Our aim was to locate the pressure at which Zr (hcp) has a product of resistivity and mean free path of 10.5 ×10⁻¹⁶ Ω m², allowing a deviation of 0.1 ×10⁻¹⁶ Ω m², and we did this through a series of PBEsol calculations in VASP. The calculations could only be carried out at 0, 2, 4 and 8 GPa, so the answer has to be read from these settings.

The first run, at 2 GPa, gave 12.0 ×10⁻¹⁶ Ω m². The result lay too high. To learn which way to move, we ran a second calculation at 8 GPa, giving 10.6 ×10⁻¹⁶ Ω m². The result matches the target of 10.5 ×10⁻¹⁶ Ω m² within the tolerance, and with two runs made the search was finished.